Dependence of the ionisation energy of AlSb (zinc blende) on thickness of a film with (110) faces

This entry determines the thickness of a film with (110) faces at which the ionisation energy of AlSb (zinc blende) reaches 5.151 eV, within 0.020 eV, using PBE calculations in GPAW. Runs exist for 4.4, 8.8, 13.2 and 17.6 Å only.

At 8.8 Å, the starting point, the result is 4.873 eV. The result falls short of the target. To find the direction, a second run follows at 17.6 Å and yields 4.825 eV. Since the result moved the wrong way, 4.4 Å, on the opposite side, is tried next and gives 5.144 eV. With that, the result lies within the tolerance, and the search stops after three runs.

For reference, the runs appear here in the order in which they were made.

| thickness (Å) | ionisation energy (eV) |
|---|---|
| 8.8 | 4.873 |
| 17.6 | 4.825 |
| 4.4 | 5.144 |